The target is a mean nearest-neighbour distance of 1.8627 Å for CaMgB8 (Pmn2_1), with a tolerance of 0.0007 Å. The setting varied is biaxial strain in the (001) plane, and each point is calculated with PBE in VASP 6.6.1. Runs are restricted to -1.5, -1, -0.5 and 0 %, with no intermediate settings possible.

The first run, at 0 %, gives 1.8759 Å. The value so far is too high. Since stretching a crystal usually moves its atoms apart, the next run uses -1 %, which gives 1.8670 Å. A straight line through the last two results puts the target near -1.48 %. We run the nearest available setting, -1.5 %, and get 1.8624 Å. That matches the target of 1.8627 Å within the tolerance, and the search stops here.